In this example, the biaxial strain in the (001) plane is sought at which the mean nearest-neighbour distance of LiFePO4 (Pnma) reaches 1.699 Å, within 0.001 Å. The question is answered by calculations with PBEsol in VASP. It should be kept in mind that runs are possible at -1, -0.5, 0, +0.5 and +1 % and at no other settings.

The search is started at +0.5 %, where 1.697 Å is obtained.

So far the result is too low. It is known that stretching a crystal usually moves its atoms apart. Accordingly, +1 % is tried next, and 1.699 Å is obtained. The required accuracy has been reached, and the search is finished with two runs.